Among 11 crystals of the WC type, one is to be found whose minimum optical phonon frequency equals 465.4 cm⁻¹ within a tolerance of 10.0 cm⁻¹. The candidates are calculated one after another, with optB88-vdW in CP2K. The following values of the volume per atom are available from earlier calculations.

```
candidate  volume per atom (Å³)
HfS                      17.275
VN                        8.664
NbAs                     18.077
MoN                      10.323
TaAs                     17.797
AlCu                     13.977
NbN                      11.091
NbP                      16.310
TiS                      15.054
ZrS                      18.130
NbC                      11.801
```

Earlier results for crystals of the WC type show a tendency for a larger volume per atom to go with a lower minimum optical phonon frequency, and this tendency guides the search.

NbN is calculated first. The result is 494.2 cm⁻¹. As the result is too high, NbC is taken next, its volume per atom of 11.801 Å³ being larger. The calculation gives 471.9 cm⁻¹. This result is within the tolerance of the target, so the search among the crystals is complete.